Looking among cadmium-doped crystals that contain selenium for one with a given substitution energy

The aim is to find, among 9 cadmium-doped crystals that contain selenium, a crystal whose substitution energy is 0.43 eV to within 0.02 eV. Each candidate is calculated in turn with PET-OMat-S+D3(BJ) using UPET.

The table below lists the distance to the site's neighbours for each candidate, taken from earlier calculations.

| candidate | crystal structure | defect | mean distance to neighbours (Å) |
|---|---|---|---|
| Ga2SeS | P3m1 | Cd-doped, cell of 32 atoms | 2.537 |
| BiSb3Te3Se3 | P1 | Cd-doped, cell of 30 atoms | 2.993 |
| Ga3InSe4 | P3m1 | Cd-doped, cell of 48 atoms | 2.622 |
| Zn3SeS2 | P3m1 | Cd-doped, cell of 36 atoms | 2.558 |
| InSe | R3m | Cd-doped, cell of 28 atoms | 2.704 |
| Ga2In2Se3S | P3m1 | Cd-doped, cell of 32 atoms | 2.616 |
| GaIn3Se3S | P3m1 | Cd-doped, −1.6% biaxial strain in the (0001) plane, cell of 32 atoms | 2.664 |
| In2TeSe | P6_3mc | Cd-doped, cell of 32 atoms | 2.722 |
| Ga2In2TeSe3 | P3m1 | Cd-doped, cell of 32 atoms | 2.692 |

Among cadmium-doped crystals that contain selenium, earlier results indicate that a larger distance to the site's neighbours usually goes with a lower substitution energy. That trend is used to guide the search.

Starting with Cd-doped Zn3SeS2, the calculation gives 0.54 eV.

As the result lies above the target, the search continues with Cd-doped Ga3InSe4, where the distance to the site's neighbours is larger at 2.622 Å, and obtains 0.74 eV.

The result for Cd-doped Ga3InSe4 moved away from the target, against the rule of thumb, so the distance to the site's neighbours is evidently not all that matters. The search continues regardless. As the result lies above the target, the search continues with Cd-doped In2TeSe, where the distance to the site's neighbours is larger at 2.722 Å, and obtains 0.37 eV.

The last two results, joined by a straight line, suggest a distance to the site's neighbours of about 2.706 Å. That makes Cd-doped InSe the next choice, with 2.704 Å, and it returns 0.43 eV.

That does it: Cd-doped InSe gives 0.43 eV, found in four runs.